Calculations at the PBE level in GPAW are used here to find at which biaxial strain in the (0001) plane the minimum direct gap of Na2OsO4 (P-62m) equals 0.30 eV, within 0.01 eV. At present, the calculations can be carried out at -3.6, -2.4, -1.2 and 0 % only.

At -2.4 %, the first result is 0.36 eV. Next comes 0 %, because the value is too high and one run alone does not tell which way to go. This gives 0.30 eV. After two runs, 0 % gives 0.30 eV, which is close enough to 0.30 eV.